Screening crystals that contain indium by maximum zone-centre phonon frequency without LO shift

Problem: which of 11 crystals that contain indium has a maximum zone-centre phonon frequency without LO shift of 219.75 cm⁻¹, within 20.00 cm⁻¹? The maximum zone-centre phonon frequency without LO shift is calculated with MACE-MPA-0 in MACE, one candidate at a time. Each candidate's mean atomic mass is listed here:

| candidate | mean atomic mass (u) |
|---|---|
| InAg7O4 (P2/m) | 77.8 |
| ScGa2InS6 (Imm2) | 49.2 |
| GaInBi2O6 (P-3m1) | 69.8 |
| GaInSe3 (R32) | 84.3 |
| Ga4InN5 (R-3m) | 46.4 |
| CaLiIn2 (F-43m) | 69.2 |
| YSc2InN4 (Pmmm) | 43.7 |
| In2Ni3Pd (P-6m2) | 85.4 |
| InAgAuPd (F-43m) | 131.5 |
| In8NiAu (C222) | 117.4 |
| YAlInN3 (Imm2) | 45.5 |

Among crystals that contain indium, a higher mean atomic mass has mostly gone with a lower maximum zone-centre phonon frequency without LO shift in earlier results, so the search uses this as a guide.

1. Candidate one, YAlInN3, has a maximum zone-centre phonon frequency without LO shift of 548.41 cm⁻¹.
2. Too high. Next is In2Ni3Pd, chosen for its higher mean atomic mass of 85.4 u, and it gives 243.35 cm⁻¹.
3. The result lies above the target, so In8NiAu, whose mean atomic mass is higher at 117.4 u, is tried. It gives 152.43 cm⁻¹.

Result: no crystal found. From the results so far and the rule that guided the search, the wanted crystal should have a mean atomic mass between 85.4 u and 117.4 u, yet none of the untried candidates falls in that range. The closest result was that of In2Ni3Pd, with 243.35 cm⁻¹.